## Searching among crystals that contain indium for a chosen Young's modulus

The task is to pick out, from 9 crystals that contain indium, one that has a Young's modulus of 28.46 GPa within 2.00 GPa. We calculate the Young's modulus for a single candidate at a time with SevenNet-0, run in SevenNet.

Earlier calculations have already provided the formation energy for every candidate, as shown in the table below.

```
candidate,structure,formation energy (eV/atom)
Zn2In2CdO6,R3m,-1.395
ScInO3,C2/m,-2.526
Al2Ga3InP6,P3m1,-0.451
GaIn2P3,Cc,-0.271
GaInSbAs,I2_12_12_1,-0.192
InAg7AuSn,Pm,0.019
LaNbInC,P6_3mc,-0.333
AlIn3Au2Sb6,C222,-0.086
In3TlP4,P3m1,-0.104
```

Earlier work on crystals that contain indium shows a trend that helps here, since a higher formation energy tends to come with a lower Young's modulus. Following this trend, we can pick the next candidate more sensibly.

1. A first calculation for ScInO3 gives 86.96 GPa.
2. The result is too high. Following our rule, we turn to Al2Ga3InP6, which has a higher formation energy of −0.451 eV/atom, and obtain 76.18 GPa.
3. Since the result is too high, the next candidate should have a higher formation energy. InAg7AuSn, at 0.019 eV/atom, gives 29.80 GPa.

Since this result falls within the tolerance, we have found the crystal that matches 28.46 GPa, after three runs.